For Hf2Ti5N7 (Immm), I searched for the biaxial strain in the (001) plane that gives a volume per atom of 9.63 Å³ within 0.02 Å³, using calculations with PET-OMAD-S in UPET. I could only run the calculations at -3.6, -2.4, -1.2 and 0 %.

For a starting point I chose 0 %. This gave 9.94 Å³.

Because stretching a crystal usually gives it more volume, and my value was too high, I tried -2.4 % next and obtained 9.64 Å³.

That is close enough to the target of 9.63 Å³, and the search ended after two runs.